We look for the biaxial strain in the (001) plane that brings the volume per atom of BaTiO3 (Amm2) to 12.761 Å³, allowing a tolerance of 0.030 Å³. The calculations use PET-MAD-S 1.6 in UPET 0.3.1. Since calculations could be done at -2.4, -1.6, -0.8 and 0 % only, the question must be answered among these values.

A first calculation at 0 % yields 13.014 Å³. The value so far is too high. Since stretching a crystal usually gives it more volume, the next setting to try is −1.6 %, which gives 12.697 Å³. The target is bracketed by −1.6 % and 0 %, so we run at −0.8 % next and find 12.854 Å³. No available setting meets the tolerance. The neighbouring settings −1.6 % and −0.8 % bracket 12.761 Å³, yet both miss it. −1.6 % comes closest, with 12.697 Å³, and linear interpolation puts the target at roughly −1.27 %.